# Adjusting the minimum direct gap of Ga2Te5 (I4/m) by varying the strain along [100] under uniaxial stress

The aim of this experiment is to find the strain along [100] under uniaxial stress at which Ga2Te5 (I4/m) has a minimum direct gap of 1.883 eV, with a tolerance of 0.004 eV. The runs use TASK in GPAW. The structures used here had been relaxed beforehand with a different method, HSE06. Calculations are available only at the following settings: 0, +0.75, +1.5 and +2.25 %.

The first run, at 0 %, gives 1.801 eV. At the outer end of the range, the first run fell short of the target. This leaves one direction open, and the protocol continues with +0.75 %. The value obtained there is 1.829 eV. A linear estimate from the last two points puts the target near +2.20 %, so the run is made at +2.25 %, the closest setting available, and gives 1.882 eV. With this the target of 1.883 eV is met within the tolerance, and the search is complete.

All runs of this procedure are summarised in the following table, in chronological order.

```json
[
  {"strain (%)": 0, "minimum direct gap (eV)": 1.801},
  {"strain (%)": 0.75, "minimum direct gap (eV)": 1.829},
  {"strain (%)": 2.25, "minimum direct gap (eV)": 1.882}
]
```